For La4Cu2AgAuSe8 (P2), find the strain along [010] under uniaxial stress that gives a minimum direct gap of 1.008 eV, within 0.007 eV. Method PBE+D3(BJ), program SIESTA. Geometries come from an earlier relaxation with PBEsol. Settings other than -3, -1.5, 0, +1.5 and +3 % cannot be run.

The first setting, +3 %, gives 1.091 eV. Value too high at the extreme setting of the first run. That leaves settings on one side only. Next: 0 %, giving 1.009 eV. This meets the target: 0 %, with 1.009 eV, after two runs.